### Which pressure gives GaIn5As6 (P-4m2) the wanted volume per atom

To find the pressure that gives GaIn5As6 (P-4m2) a volume per atom of 27.087 Å³ within 0.030 Å³, I ran PBEsol calculations in VASP 6.6.1. The setup allows runs at 0, 0.5, 1 and 1.5 GPa and at no other settings.

Run one, at 1.5 GPa: 26.652 Å³. The value so far is too low. Since pressure lowers the volume per atom, the next run was 1 GPa, which gave 26.863 Å³. A linear estimate through the last two runs gives about 0.47 GPa. 0.5 GPa is the nearest setting there, with 27.085 Å³. The result is within the tolerance. The search is finished after three runs.